## A target band gap among crystals that contain caesium

The aim is to find which of 11 crystals that contain caesium has a band gap of 8.065 eV to within 0.300 eV. Candidates are taken one at a time and calculated with HSE06 in VASP. Before these calculations, the structures were relaxed with a different method, PBEsol. For every candidate we already know the mean atomic mass, as listed below.

| candidate | structure | mean atomic mass (u) |
|---|---|---|
| Cs2KBiCl6 | Fm-3m | 72.7 |
| CsNaICl | P4/mmm | 79.6 |
| CsRbBr2 | P4/mmm | 94.5 |
| CsRbAg4I6 | Amm2 | 117.6 |
| Cs4SnTeS3 | R3m | 97.1 |
| CsI | CsCl type | 129.9 |
| CsRbInAgI6 | F-43m | 120.2 |
| CsRbF2 | P4/mmm | 64.1 |
| CsAsF6 | R-3 | 40.2 |
| Cs4Sb3Br3 | Cm | 113.7 |
| Cs2LiInCl6 | R-3m | 60.0 |

In crystals that contain caesium, as earlier results show, the band gap mostly decreases as the mean atomic mass becomes higher. This served as our guide in the search.

1. For Cs2KBiCl6, the first candidate, the calculated band gap is 5.004 eV.
2. The last result falls short, so we go to Cs2LiInCl6, where the mean atomic mass is lower (60.0 u). The calculation gives 4.906 eV.
3. Here the result for Cs2LiInCl6 went against the trend in mean atomic mass, moving away from the target. We take this into account and continue. Since the value is too low, the next choice is CsAsF6, with a lower mean atomic mass of 40.2 u. Its result is 7.855 eV.

This is the crystal we were looking for, so the search ends here.